# Among crystals of space group P1: a crystal with a target effective electron mass

Here, 8 crystals of space group P1 are candidates. One of them should have an effective electron mass of 0.53 mₑ, within 0.03 mₑ. The candidates are calculated one by one with PBEsol, using SIESTA. Relaxation of the structures was done beforehand, with r2SCAN.

For each candidate, band gap has already been calculated. The results are given in the table.

| candidate | band gap (eV) |
|---|---|
| Mg4Ga2Ag2Se3S5 | 1.89 |
| Si3GeO8 | 5.20 |
| Li4AlGa3O8 | 3.68 |
| LuYSiGeO7 | 4.31 |
| Si3SnO8 | 3.76 |
| Zn3Cd3Te4SeS | 0.36 |
| Zn2Si2SbAsP2 | 0.82 |
| Li4Al3GaO8 | 4.48 |

Among crystals of space group P1, a larger band gap has mostly been found together with a larger effective electron mass. The choice of candidates is guided by this.

The first choice is LuYSiGeO7, with a result of 0.44 mₑ. This is too low. So a crystal with a larger band gap is taken next: Li4Al3GaO8, with 4.48 eV. It gives 0.46 mₑ. The value is too low. The next candidate, Si3GeO8, has a larger band gap (5.20 eV). For it, 1.03 mₑ is obtained. The search ends without a match. From the results so far and the search rule, the wanted crystal should have a band gap between 4.48 eV and 5.20 eV. No untried candidate falls in this range. The closest result was obtained for Li4Al3GaO8, at 0.46 mₑ.